## Biaxial strain in the (110) plane required for a specified band gap in CsRbH2 (P4/mmm)

This memo records a search for the biaxial strain in the (110) plane at which CsRbH2 (P4/mmm) has a band gap of 3.066 eV, within 0.010 eV, using r2SCAN in GPAW. Structures: relaxed in advance with PBEsol, not with the method used for these values. Only the settings -2.4, -1.2, 0, +1.2 and +2.4 % can be run.

The first run, at 0 %, gives 3.123 eV.

The result is above the target. A second run at +1.2 % is needed to see which way to go, and it gives 3.072 eV. The target of 3.066 eV is met within tolerance, and the search stops here.